Aim: find the pressure at which HfTiMo2 (P2/m) has a lattice parameter a of 2.8835 Å, within 0.0020 Å, using r2SCAN in VASP. The only available settings are 0, 1.5, 3, 4.5 and 6 GPa.

The first run, at 0 GPa, gives 2.9035 Å. Pressure usually shortens the lattice parameters. With the current value too high, the next setting is 1.5 GPa, which yields 2.8953 Å.

Drawing a straight line through the last two results puts the target near 3.7 GPa. The closest available setting is 3 GPa, which gives 2.8871 Å. Moving further in the same direction, to 4.5 GPa, gives 2.8792 Å. Between the neighbouring settings 3 GPa and 4.5 GPa the result crosses the target 2.8835 Å, yet both miss the tolerance. 3 GPa is the closest, at 2.8871 Å, and a straight line between the two results meets the target at roughly 3.7 GPa.